**Finding the shear strain between [110] and [001] at which Ge (diamond) reaches a target band gap**

The question: at which shear strain between [110] and [001] does the band gap of Ge (diamond) reach 0.288 eV, within 0.020 eV? We answer it with r2SCAN calculations in the unnamed code. Runs are possible only at 0, +1.2, +2.4 and +3.6 %.

The first run is at 0 %. It gives 0.355 eV. The first run used the setting at one end of the range, and its value came out too high. Only settings on one side remain, so +2.4 % is next. It gives 0.149 eV.

From the last two runs, a linear estimate gives about +0.8 %. The closest setting we can use is +1.2 %. This gives 0.293 eV. The tolerance is met, and no further run is needed.